Matching a target density of states near the Fermi level within crystals that contain titanium

14 crystals that contain titanium are candidates. Target density of states near the Fermi level: 0.337 states/eV per atom, within 0.010 states/eV per atom. Each is calculated in turn with PBE in GPAW. Earlier calculations give the mean nearest-neighbour distance of each candidate:

```
candidate   structure  mean nearest-neighbour distance (Å)
TiAl2            Cmmm                               2.7322
ZrTiW2Si4          Pm                               2.5318
Ti2WMoSi4          Pm                               2.5297
TiTaSi2          Cmmm                               2.5808
ZrHf2TiN4          Cm                               2.2234
TiWSi4           Amm2                               2.5732
TiH2           rutile                               1.8183
TiTaC2          P-6m2                               2.1179
ZrTiNb2Si4       Pmm2                               2.6347
TiGa           P4/mmm                               2.8157
TiS         NiAs type                               2.4811
TiTaSiC        P4/mmm                               2.3415
TiW4             C2/m                               2.7301
Ti2VSi6          Fmmm                               2.6031
```

For crystals that contain titanium, earlier results link a larger mean nearest-neighbour distance mostly to a higher density of states near the Fermi level, which guides the next choice.

1. First candidate: ZrTiW2Si4, density of states near the Fermi level 0.669 states/eV per atom.
2. The result is too high, so TiH2 follows, its mean nearest-neighbour distance smaller at 1.8183 Å. Result 0.335 states/eV per atom.

This is the crystal sought, found after two runs.